Finding the pressure that gives TiAlW (P-6m2) a chosen density

We look for the pressure that brings the density of TiAlW (P-6m2) to 9.485 g/cm³ within 0.020 g/cm³, using PBEsol in Quantum ESPRESSO. Runs are possible at 0, 2.5, 5 and 7.5 GPa, and at no other setting.

A first run at 0 GPa returns 9.226 g/cm³.

The current result is too low. We use the fact that pressure raises the density and choose 2.5 GPa as the next setting. This run gives 9.358 g/cm³.

The linear estimate from the last two runs points to about 4.9 GPa. We run at 5 GPa, the closest available setting, and obtain 9.486 g/cm³.

We accept this result, since it falls within the tolerance around the target 9.485 g/cm³. The search ends after three runs.